At what biaxial strain in the (001) plane does the maximum atomic spin moment of NbRuO4 (Cmmm) reach 1.03 μB, within 0.01 μB? To be settled by r2SCAN calculations in VASP. All crystal structures had first been relaxed with PBE. The available settings are -2.4, -1.2, 0, +1.2 and +2.4 %. No runs are possible between or beyond them.

Run 1, at +1.2 %, gives 1.01 μB. The value is too low, but a single run gives no direction. Tried -1.2 % next and got 0.95 μB. A straight line through the last two runs reaches the target at about +2.0 %. Nearest available setting is +2.4 %, which gives 1.03 μB. That meets the target of 1.03 μB within tolerance. No further runs needed.